Finding the biaxial strain in the (001) plane that gives TiO2 (P4_2/mnm) a chosen strain normal to the plane

We ask at which biaxial strain in the (001) plane the strain normal to the plane of TiO2 (P4_2/mnm) reaches -0.58 %, within 0.06 %, and answer with PET-OMat-S calculations in UPET 0.3.1. Here the calculation accepts only a few settings, namely -1, -0.5, +0.5 and +1 %.

We start with +0.5 % and obtain -0.32 %. The last value is too high, and a crystal that is stretched in a plane usually gets thinner across it. So we step to +1 %, where the calculation returns -0.61 %.

That value lies close enough to the target, -0.58 %, and we stop after two runs. Between the runs, an interpolation places exactly -0.58 % at about +0.948 %.